Candidates are drawn from 11 crystals of four elements, and for each in turn the band gap is calculated with HSE06 in VASP. The aim is a value of 3.748 eV, within 0.100 eV. The crystal structures had previously been relaxed with PBE. The following table gives the known mean atomic mass of every candidate.

| candidate | mean atomic mass (u) |
|---|---|
| MgGeSn2O6 (R3) | 43.0 |
| InTlPb2I6 (Amm2) | 149.5 |
| Sc2AlGaSe6 (R3) | 66.0 |
| LiNb2AgO6 (R3) | 39.7 |
| CsRbHfCl6 (F-43m) | 67.7 |
| SiGeSn2O8 (P1) | 38.8 |
| MgCd2Te2Se (P3m1) | 97.2 |
| SrCaTi2O6 (P4/mmm) | 31.9 |
| CaLi3MnN3 (R-3) | 19.7 |
| MgSnPb4S6 (P2/m) | 97.0 |
| Zn5PbSe3S3 (P3m1) | 72.3 |

For crystals of four elements, earlier calculations indicate that the band gap is mostly smaller where the mean atomic mass is higher. The selection of candidates follows this trend.

Starting with CsRbHfCl6, one obtains 5.559 eV. The value lies above the target, so MgCd2Te2Se, whose mean atomic mass of 97.2 u is higher, is calculated next, giving 1.349 eV. Linear estimation from the last two results points to a mean atomic mass near 80.4 u. Zn5PbSe3S3, whose mean atomic mass is 72.3 u, is the closest left, and it gives 1.459 eV. The search ended without a match. On the results so far and the rule that guided the search, the wanted crystal should have a mean atomic mass between 67.7 u and 72.3 u, but none of the untried candidates falls within that range. The closest result was that of CsRbHfCl6, at 5.559 eV.